Task: determine the pressure for which the volume per atom of AlPt (P2_13) equals 14.28 Å³ to within 0.04 Å³, using r2SCAN calculations in GPAW. Only 0, 3, 6, 9 and 12 GPa may be used as settings for the runs.

Run 1 at 9 GPa: 14.02 Å³. The value so far is too low. Since pressure lowers the volume per atom, the next setting to try is 6 GPa, which gives 14.20 Å³. Since the last step did not go far enough, 3 GPa is tried next, giving 14.39 Å³. Between the neighbouring settings 3 GPa and 6 GPa the result passes 14.28 Å³, but neither comes within the tolerance. The best available is 6 GPa, giving 14.20 Å³. Drawing a straight line between the two results, the target would be reached at about 4.7 GPa.